### Matching a required maximum zone-centre phonon frequency without LO shift within a set of crystals that contain phosphorus

Here the search runs over 13 crystals that contain phosphorus. The aim is a maximum zone-centre phonon frequency without LO shift of 523 cm⁻¹, within 10 cm⁻¹, and each candidate is calculated separately with PET-MAD-S 1.6 in UPET.

The table below gives the mean atomic mass of each candidate, which is known beforehand.

| candidate | mean atomic mass (u) |
|---|---|
| In5SbAs2P2 (I-4m2) | 90.8 |
| Ga4InAsP4 (R3m) | 59.3 |
| In6AsP5 (Cm) | 76.6 |
| Si5GeP8 (Cc) | 32.9 |
| NbPSe4 (Cmmm) | 73.3 |
| Ga3SbPN (P3m1) | 62.7 |
| Zr4GeP7 (Pm) | 54.5 |
| Al5As4P (Cm) | 46.6 |
| RbSrInP2 (P-4m2) | 70.0 |
| B5As2P2N (R3m) | 28.0 |
| CuSnPF (P4/mmm) | 58.1 |
| Al5InP6 (Pmm2) | 36.3 |
| Al7Sb2As4P (R3m) | 54.5 |

For crystals that contain phosphorus, previous results indicate that the mean atomic mass and the maximum zone-centre phonon frequency without LO shift tend to move in opposite directions, those with a higher mean atomic mass mostly having a lower maximum zone-centre phonon frequency without LO shift. We use this to pick candidates.

1. Starting with In5SbAs2P2, we find a maximum zone-centre phonon frequency without LO shift of 308 cm⁻¹.
2. To bring the value up, we move to a lower mean atomic mass and take RbSrInP2, at 70.0 u. The calculation gives 281 cm⁻¹.
3. Against expectation, RbSrInP2 ends up further from the target. The mean atomic mass is a guide, not a law, and the search continues. To bring the value up, we move to a lower mean atomic mass and take Al5As4P, at 46.6 u. The calculation gives 415 cm⁻¹.
4. The result lies below the target. We therefore turn to a crystal with a lower mean atomic mass, namely Al5InP6 (36.3 u), and obtain 459 cm⁻¹.
5. Too low. Following the rule of thumb, we choose B5As2P2N, whose mean atomic mass of 28.0 u is lower, and find 999 cm⁻¹.
6. A straight line through the last two results puts the target at a mean atomic mass of about 35.3 u. Of the remaining candidates, Si5GeP8 comes nearest, at 32.9 u, and it gives 526 cm⁻¹.

With this, the crystal that matches the target of 523 cm⁻¹ has been found.